Goal: find which of 12 point defects in crystals that contain silicon has a substitution energy of 1.7 eV, within 0.1 eV. We calculate the substitution energy one candidate at a time with MACE-MPA-0 in MACE 0.3.16. From earlier calculations we already know the change in volume per atom for every candidate. Here they are:

```
candidate   crystal structure                                                               defect  change in volume (%)
ZnCdSiO4           I2_12_12_1                                           Al-doped, cell of 28 atoms                 0.453
Si2GeN4                P2_1/m                                           Se-doped, cell of 28 atoms                 3.375
ZrHf2TiSi4                 Pm                                           Bi-doped, cell of 32 atoms                 2.576
Hf3Si3N8                   C2                                           Ge-doped, cell of 28 atoms                 1.519
NiPdPt2Si4                 Pm                                           Fe-doped, cell of 32 atoms                -0.128
VSi2                   P6_422                                           As-doped, cell of 27 atoms                 0.681
SiGe2                    Imma                                           As-doped, cell of 30 atoms                -0.116
Si5SnC6                    Cm                                           In-doped, cell of 36 atoms                 2.441
W2Mo3Si3                 Ibam                                           Ge-doped, cell of 32 atoms                 0.525
MoSi2                  I4/mmm                                           Mn-doped, cell of 27 atoms                -1.262
HfTiSi2Ge2               F222                                           Mn-doped, cell of 36 atoms                -0.306
TiSi                     Cmmm  As-doped, +0.8% biaxial strain in the (010) plane, cell of 32 atoms                 2.759
```

Earlier work on point defects in crystals that contain silicon suggests a rule of thumb: where the change in volume per atom is larger, the substitution energy is mostly higher too. We follow it here. First candidate: Bi-doped ZrHf2TiSi4, with a substitution energy of 3.1 eV. Too high, so we chose As-doped VSi2, with a smaller change in volume per atom of 0.681 %. It gives 0.8 eV. Going by a linear estimate, the target sits at a change in volume per atom of about 1.423 %. We ran Ge-doped Hf3Si3N8 (1.519 %), the closest left, and got 1.7 eV. That settles it: this is the crystal we were looking for.